## Point defects in crystals that contain tin screened for a wanted change in volume per atom

We searched 11 point defects in crystals that contain tin for one with a change in volume per atom of 0.92 %, within 0.10 %. Each candidate was calculated in turn with PBEsol in the unnamed code.

The table below lists the distance to the site's neighbours of each candidate from earlier calculations.

\begin{tabular}{lrrr}
\hline
candidate & crystal structure & defect & mean distance to neighbours (Å) \\
\hline
SrSnO3 & Pnma & In-doped, cell of 40 atoms & 2.1391 \\
Ge2Sn3 & Cm & In-doped, cell of 30 atoms & 3.1023 \\
ZnSnP2 & I-42d & Er-doped, cell of 32 atoms & 2.6661 \\
Cu2ZnSnS4 & I-4 & Y-doped, cell of 32 atoms & 2.5742 \\
Si3Ge3SnC & Pmm2 & 16.7\% Al & 2.1431 \\
SnO2 & Pbcn & P-doped, cell of 24 atoms & 2.1892 \\
ZnSnSb2 & I-42d & Al-doped, cell of 40 atoms & 2.6729 \\
Au5Sn & R32 & V-doped, cell of 24 atoms & 2.8546 \\
Sn & diamond & 6.25\% Al & 2.6835 \\
Si4Ge5Sn & R3m & Ga-doped, cell of 40 atoms & 2.4227 \\
BaSn3S4 & Pm & In-doped, cell of 32 atoms & 2.6150 \\
\hline
\end{tabular}

For point defects in crystals that contain tin, earlier results show that the change in volume per atom is mostly smaller where the distance to the site's neighbours is larger. The search made use of this.

We began with V-doped Au5Sn, which gives −1.79 %.

To raise the result, we chose Y-doped Cu2ZnSnS4, whose distance to the site's neighbours is smaller (2.5742 Å). This gives 0.89 %.

With 0.89 %, Y-doped Cu2ZnSnS4 meets the target. This took two runs.